# Which of the crystals of two elements reaches the wanted band gap?

The goal is a band gap of 0.9 eV, within 0.1 eV, among 8 crystals of two elements. We calculate candidates one by one with LDA in CP2K. All structures come from a prior relaxation with HSE06.

The table lists the mean atomic mass of each candidate, which is already known.

```
candidate    structure  mean atomic mass (u)
ZnS        zinc blende                    49
SiC                R3m                    20
MgTe         NiAs type                    76
ZnSe       zinc blende                    72
SnO2              Pbcn                    50
Mg3N2         P6_3/mmc                    20
Pb3O4             Pbam                    98
YS2               C2/m                    51
```

Earlier results for crystals of two elements show that those with a higher mean atomic mass mostly have a smaller band gap. We use this to guide the choice. Our first calculation, for SiC, yields 2.0 eV. We need a lower result, so we take MgTe, with a higher mean atomic mass of 76 u. The calculation gives 0.6 eV. A straight line through the last two results puts the target at a mean atomic mass of about 64 u. Of the crystals left, ZnSe comes nearest, with 72 u. It gives 1.0 eV. This crystal meets the target of 0.9 eV, so the search ends after three runs.